The search is for one of 11 crystals that contain lithium with a density of 3.611 g/cm³, give or take 0.100 g/cm³. Each candidate is calculated in turn with PET-OMat-S in UPET 0.3.1. What we already know is the mean atomic mass of each crystal:

| candidate | mean atomic mass (u) |
|---|---|
| Li2Al2SeS3 (C2) | 30.37 |
| Li3Fe (Cu3Au type) | 19.17 |
| LiAlGe (P4/nmm) | 35.52 |
| CsLiZnF4 (P4/mmm) | 40.17 |
| LiMnPO4 (I-4) | 22.41 |
| K2LiAs (Cmcm) | 40.01 |
| Li3GaIn (R3m) | 41.07 |
| LiScCoH5 (P4/nmm) | 14.48 |
| Li4VAsO6 (C2) | 20.80 |
| LiAgGe2B2 (P-3m1) | 46.95 |
| LiDySe2 (R-3m) | 81.85 |

Earlier results for crystals that contain lithium offer a useful guide: those with a higher mean atomic mass mostly have a higher density as well. The first candidate is K2LiAs, with a density of 2.135 g/cm³. That falls short of the target, which points to a higher mean atomic mass. The choice is LiAgGe2B2, with a mean atomic mass of 46.95 u, and it comes out at 5.285 g/cm³. The linear estimate from the last two results is a mean atomic mass of about 43.26 u. That makes Li3GaIn, with 41.07 u, the nearest remaining match, and it gives 3.975 g/cm³. A linear estimate from the last two results points to a mean atomic mass near 39.44 u. Of those still untested, CsLiZnF4 is closest at 40.17 u, and it comes out at 3.848 g/cm³. After four runs, the search comes up empty. Going by the results so far and the rule that guided the search, the crystal we want should have a mean atomic mass between 40.01 u and 40.17 u, yet none of the remaining candidates falls in that window. The closest result was that of CsLiZnF4, at 3.848 g/cm³.